**Selecting one of the crystals that contain tungsten by its elastic constant C11**

Which of 12 crystals that contain tungsten has an elastic constant C11 of 575 GPa, within 10 GPa? Candidates are calculated one at a time with PET-MAD-S 1.6 in UPET 0.3.1. The table below gives the mean nearest-neighbour distance of each candidate. All values come from earlier calculations.

```
candidate         mean nearest-neighbour distance (Å)
Ti3Zn2W (P4/mmm)                                2.722
VWPC (R3m)                                      2.190
Li2WGeTe6 (R3)                                  2.718
Ta2WCN2 (P3m1)                                  2.197
WO3 (ReO3 type)                                 1.898
ZrHfW2C2 (P3m1)                                 2.186
TiW2CN2 (P-6m2)                                 2.161
V3W2C5 (I-4m2)                                  1.974
Ti3W3Sb2 (R32)                                  2.627
TaW2N3 (R32)                                    2.195
Ta2NbW5 (I4/mmm)                                2.780
TaWMoN3 (P3m1)                                  2.168
```

For crystals that contain tungsten, earlier results link the mean nearest-neighbour distance to the elastic constant C11. Those with a larger mean nearest-neighbour distance mostly have a lower elastic constant C11. The search makes use of this trend. The first calculation, for TiW2CN2, gives 499 GPa. Too low a result calls for a smaller mean nearest-neighbour distance. The candidate V3W2C5, at 1.974 Å, gives 292 GPa. The value for V3W2C5 went the wrong way. This shows that the mean nearest-neighbour distance is not the only factor. Since the value is too low, WO3 is taken next for its smaller mean nearest-neighbour distance of 1.898 Å. The result is 572 GPa. This crystal meets the target within the tolerance. The search is complete.